Objective: find the biaxial strain in the (001) plane at which the density of PtRu3 (Imm2) reaches 14.79 g/cm³ within 0.02 g/cm³. Each run is a PBEsol calculation in VASP. Runs are available only at the following settings: 0, +0.75, +1.5 and +2.25 %.

First run: setting 0 %, result 15.07 g/cm³.

The current result is too high. It is known that stretching a crystal usually lowers its density. Accordingly, +0.75 % is chosen next. Result: 14.93 g/cm³.

A straight line through the two most recent results crosses the target at approximately +1.50 %. Calculated at +1.5 %: 14.78 g/cm³.

The search is terminated: the tolerance is satisfied after three runs.